One at a time, 10 crystals that contain magnesium are calculated with BEEF-vdW in VASP until one gives an effective hole mass of 1.688 mₑ within 0.060 mₑ.

Earlier calculations give the band gap of each candidate, as listed below.

| candidate | structure | band gap (eV) |
|---|---|---|
| MgSn3C4N8 | R-3m | 1.00 |
| MgCuAgSiSe4 | I-4 | 0.67 |
| MgBeGe2As4 | I-4 | 0.50 |
| Mg2AlAgSe4 | I-42m | 1.81 |
| MgCdGe2P4 | I-4 | 1.21 |
| MgCdSn2P4 | I-4 | 0.82 |
| MgZnTeSe | Cc | 1.67 |
| Mg2Al2Te2S3 | P-3m1 | 2.38 |
| MgAg2SiSe4 | I-42m | 0.73 |
| Mg2Sc2Te2S3 | P-3m1 | 1.81 |

Within crystals that contain magnesium, previous results link a larger band gap mostly to a larger effective hole mass. The next candidate is chosen with this in mind.

First in line is MgCdGe2P4, with an effective hole mass of 0.251 mₑ.

Since the value is too low, Mg2AlAgSe4 is tried next, having a larger band gap of 1.81 eV. It yields 1.668 mₑ.

Since this agrees with the target of 1.688 mₑ, the search ends with this crystal.